# Which of the films that contain lead reaches a given electron affinity

Which of 9 films that contain lead has an electron affinity of 3.312 eV, within 0.070 eV? We calculate the electron affinity with PBE in GPAW 26.7.0, one candidate after another. The following table shows the band gap of each candidate, taken from earlier calculations.

| candidate | crystal structure | film | band gap (eV) |
|---|---|---|---|
| Na6PbO5(100) | I4mm | 7.8 Å | 0.2 |
| Pb3SeS2(100) | C2/m | 19.3 Å | 0.4 |
| K2Si2Pb2O7(10-10) | P-3 | 5.0 Å | 3.2 |
| Pb3TeSe2(100) | Immm | 6.4 Å | 1.2 |
| PbS(001) | rock salt | 12.0 Å | 1.3 |
| CdPb2As2(100) | Cmc2_1 | 4.5 Å | 0.8 |
| LiPbIO(010) | C2/m | 10.1 Å | 2.6 |
| Ca2PbF6(10-10) | P-3m1 | 10.4 Å | 4.6 |
| SnPb2TeS2(11-20) | P3m1 | 6.5 Å | 0.5 |

Among films that contain lead, a larger band gap mostly goes with a smaller electron affinity, according to earlier results. The search uses this to pick the next candidate. For the first candidate, SnPb2TeS2(11-20), the calculation yields 3.877 eV. The value exceeds the target, so we move to PbS(001), whose band gap of 1.3 eV is larger. It gives 3.156 eV. The last two results, joined by a straight line, point to a band gap of about 1.1 eV. Among the candidates left, Pb3TeSe2(100) with 1.2 eV is nearest, and its result is 3.299 eV. The value lies within the tolerance, so this is the crystal in question and no further candidates need checking.